Sought among 14 crystals that contain nickel: a mean nearest-neighbour distance of 2.488 Å, within 0.010 Å. Candidates are calculated one at a time with PET-OMat-S in UPET. Mean atomic mass, already known, for each candidate:

```json
[
  {"candidate": "NiSb2 (Pnnm)", "mean atomic mass (u)": 101},
  {"candidate": "NiRuSi2 (P2_1)", "mean atomic mass (u)": 54},
  {"candidate": "In2NiSnO6 (P-6m2)", "mean atomic mass (u)": 50},
  {"candidate": "BaNiCu2 (R3m)", "mean atomic mass (u)": 81},
  {"candidate": "Fe3Ni4 (C2/m)", "mean atomic mass (u)": 57},
  {"candidate": "NbAl2Ni4Mo (P4/mmm)", "mean atomic mass (u)": 60},
  {"candidate": "AlNiCuMo (P4mm)", "mean atomic mass (u)": 61},
  {"candidate": "HfNbNi2 (P4/mmm)", "mean atomic mass (u)": 97},
  {"candidate": "Co5NiCu2 (P2/m)", "mean atomic mass (u)": 60},
  {"candidate": "Mn2CdNiSb2 (R3m)", "mean atomic mass (u)": 87},
  {"candidate": "Fe7Co6Ni (P2/m)", "mean atomic mass (u)": 57},
  {"candidate": "Ni3Ag3Mo2 (Pm)", "mean atomic mass (u)": 86},
  {"candidate": "NiCu (P-6m2)", "mean atomic mass (u)": 61},
  {"candidate": "Ni2PdPtSi2Ge2 (Pm)", "mean atomic mass (u)": 78}
]
```

The search is guided by earlier results for crystals that contain nickel: where the mean atomic mass is higher, the mean nearest-neighbour distance is mostly larger as well. For In2NiSnO6, the first candidate, mean nearest-neighbour distance is 2.043 Å. Below the target, so a higher mean atomic mass is tried next. HfNbNi2, at 97 u, gives 2.690 Å. A straight line through the last two results puts the target at a mean atomic mass of about 82 u. Nearest among those left is BaNiCu2 (81 u), giving 2.597 Å. Above the target, so a lower mean atomic mass is tried next. NiCu, at 61 u, gives 2.490 Å. Close enough to 2.488 Å, so this is the crystal sought.